## Matching a prescribed shear modulus within a set of crystals that contain aluminium

Among 8 crystals that contain aluminium, the aim is to find one with a shear modulus of 93.79 GPa, within 2.00 GPa, calculating one candidate at a time with PET-OMat-S in UPET. Earlier calculations give the volume per atom of each candidate, as listed below.

```
candidate,structure,volume per atom (Å³)
Sc4AlGaIn4N10,Pm,11.7
AlInCoCu,P4mm,14.3
Al6Ni3PtRu2,Cm,13.0
Al4CuRu,I422,15.7
Y2AlCo2As,P4mm,18.6
Al3Ga3As2PN3,P31m,16.7
AlIn5As6,Pmm2,28.5
LuAl2,cubic Laves,19.4
```

The choice of the next candidate draws on earlier results for crystals that contain aluminium: there, a larger volume per atom mostly accompanies a lower shear modulus.

1. First, Y2AlCo2As is calculated, giving a shear modulus of 39.65 GPa.
2. Next comes Sc4AlGaIn4N10, chosen for its smaller volume per atom of 11.7 Å³ because the last result was too low, and it yields 95.00 GPa.

This crystal is therefore the one that was sought.